Finding the pressure that gives CuBiH4 (Cmmm) a chosen lattice parameter b

We want to find the pressure at which CuBiH4 (Cmmm) has a lattice parameter b of 6.961 Å, give or take 0.020 Å. To do so, we run calculations with rev-vdW-DF2 in Quantum ESPRESSO 7.5. It helps to keep in mind that the calculations cover just 0, 2, 4 and 8 GPa, and nothing beyond these settings.

At 0 GPa, the starting point, the result is 7.033 Å. The value so far is too high. Since pressure usually shortens the lattice parameters, the next setting to try is 2 GPa, on the side this points to. It gives 6.917 Å. Two adjacent settings, 0 GPa and 2 GPa, produce results on opposite sides of 6.961 Å, but both are too far from it to count. The search therefore finds no suitable setting. The closest result belongs to 2 GPa, at 6.917 Å, and linear interpolation between the two puts the target near 1.2 GPa.